I looked for the biaxial strain in the (010) plane at which the volume per atom of Pd3PtSi4 (Pm) comes to 15.136 Å³, within 0.010 Å³, using PBE in VASP. Settings other than 0, +1.2, +2.4 and +3.6 % cannot be run.

Run one, at +3.6 %: 15.389 Å³. The value so far is too high. Since stretching a crystal usually gives it more volume, the next run was +1.2 %, which gave 15.249 Å³.

A linear estimate through the last two runs gives about -0.7 %. 0 % is the nearest setting there, with 15.139 Å³. That is close enough to 15.136 Å³, so no further runs are needed.